The question is which of 13 crystals that contain gallium has a band gap of 5.5 eV, within 0.2 eV. I calculated candidates one at a time using mBJ in VASP. The crystal structures were relaxed with PBEsol before these calculations.

This table gives the mean atomic mass of each candidate, known before the search.

| candidate | structure | mean atomic mass (u) |
|---|---|---|
| GaIn3Sb2As2 | Fmm2 | 101 |
| GaBAsN | Cm | 42 |
| GaAgSeS | I2_12_12_1 | 72 |
| Sc2GaInO6 | P-3m1 | 37 |
| Ga2AsP | P-4m2 | 61 |
| YSc2Ga3N6 | P3m1 | 39 |
| AlGa3In2N6 | Cm | 46 |
| Ga3AlAs4 | P-43m | 67 |
| GaCuTe2 | I-42d | 97 |
| MgGa2O4 | spinel | 33 |
| YSc5GaN7 | Cm | 34 |
| ScAlGa2N4 | P2/m | 33 |
| ScAl2GaO6 | R3 | 26 |

Earlier results for crystals that contain gallium show that those with a higher mean atomic mass mostly have a smaller band gap. I used this to guide the choice.

First candidate: GaBAsN, with 1.6 eV. To bring the value up I chose ScAl2GaO6, with a lower mean atomic mass (26 u). It gives 6.5 eV. Above the target, so I went to a higher mean atomic mass. YSc2Ga3N6 (39 u) gives 1.7 eV. Since the result is below the target, I picked MgGa2O4, with a lower mean atomic mass of 33 u. Its result is 5.5 eV. That is close enough to 5.5 eV, so the search ends with this crystal.